**Searching among crystals that contain selenium for a target Debye temperature**

We screen 11 crystals that contain selenium for a Debye temperature of 307.6 K, allowing 5.0 K, with sequential Stillinger-Weber calculations in LAMMPS. The candidates and their known mean atomic mass are as follows.

| candidate | mean atomic mass (u) |
|---|---|
| Zn2TeSe (Pmn2_1) | 84.33 |
| Cd4Hg2TeSe5 (P3m1) | 114.44 |
| HgCdSe2 (R3m) | 117.74 |
| Zn5HgSe2S4 (P3m1) | 67.81 |
| Zn6TeSeS4 (P3m1) | 60.59 |
| Cd4TeSe3 (P3m1) | 101.77 |
| Zn3CdSeS3 (Pm) | 60.46 |
| ZnCd3SeS3 (P3m1) | 72.22 |
| Zn3CdSe3S (R3m) | 72.19 |
| Hg5SeS4 (Imm2) | 121.02 |
| ZnCd4Se3S2 (Cm) | 81.61 |

The choice of candidates follows a trend seen in earlier results for crystals that contain selenium. In these, a higher mean atomic mass usually comes with a lower Debye temperature.

1. Our first calculation, for ZnCd3SeS3, gives 324.3 K.
2. This is too high, so we turn to a crystal with a higher mean atomic mass: Zn2TeSe, with a mean atomic mass of 84.33 u, gives 274.1 K.
3. The value falls short of the target. We therefore choose ZnCd4Se3S2, whose mean atomic mass is lower at 81.61 u, and obtain 288.1 K.

The results to date and the search rule narrow the mean atomic mass of the wanted crystal to the range from 72.22 u to 81.61 u. No candidate that we have not yet tried falls within it, so the search stops after three runs. The closest value comes from ZnCd3SeS3, at 324.3 K.